An estimated Vickers hardness of 6.15 GPa, to within 0.40 GPa, is the aim of a search among 13 crystals that contain indium. Candidates are calculated one at a time with PET-OMat-S in UPET. Values of the mean nearest-neighbour distance, obtained in earlier calculations, are given for each candidate in the following table.

<table>
<tr><th>candidate</th><th>structure</th><th>mean nearest-neighbour distance (Å)</th></tr>
<tr><td>Al5InAs3P3</td><td>Cm</td><td>2.4220</td></tr>
<tr><td>Al2InB5N8</td><td>I-4m2</td><td>1.6605</td></tr>
<tr><td>Ga2In3Sb4As</td><td>Imm2</td><td>2.7280</td></tr>
<tr><td>AlGaIn6N8</td><td>P3m1</td><td>2.0281</td></tr>
<tr><td>AlIn4AsN4</td><td>Imm2</td><td>2.1696</td></tr>
<tr><td>InBSbP</td><td>R3m</td><td>2.2011</td></tr>
<tr><td>Ga2In3As3P2</td><td>Imm2</td><td>2.5034</td></tr>
<tr><td>Ga3In5Sb8</td><td>I-4m2</td><td>2.7631</td></tr>
<tr><td>AlIn2Sb3</td><td>I-4m2</td><td>2.7916</td></tr>
<tr><td>AlGaInSb3</td><td>Pmm2</td><td>2.7335</td></tr>
<tr><td>AlGaInN3</td><td>P6_3mc</td><td>1.9614</td></tr>
<tr><td>Al2GaInSb3As</td><td>Pm</td><td>2.6183</td></tr>
<tr><td>InAlN2</td><td>P-4m2</td><td>1.9916</td></tr>
</table>

For crystals that contain indium, a larger mean nearest-neighbour distance has mostly been found together with a lower estimated Vickers hardness. The next candidate is chosen on this basis.

AlGaIn6N8 is calculated first and yields 9.63 GPa.

Since the target has been exceeded, InBSbP is chosen for its larger mean nearest-neighbour distance of 2.2011 Å, and it gives 6.35 GPa.

The target value of 6.15 GPa is reached with this crystal, after two runs in total.